Task: tune the biaxial strain in the (110) plane until ZnGeAs2 (I-42d) has a minimum direct gap of 0.948 eV, within 0.004 eV. All runs are HSE06@PBE in GPAW 26.7.0. Structures come from an earlier relaxation with PBEsol. The available settings are limited to -1.5, -1, -0.5 and 0 %, and the answer must be sought among these.

First run at 0 %: 0.918 eV. Since the first run already used an extreme setting and its value was too low, the search can only move one way. −1 % is next and gives 0.976 eV. The linear estimate says about −0.52 %. We ran the nearest available setting, −0.5 %, and got 0.950 eV. This falls within the tolerance of the target, and the search ends after three runs.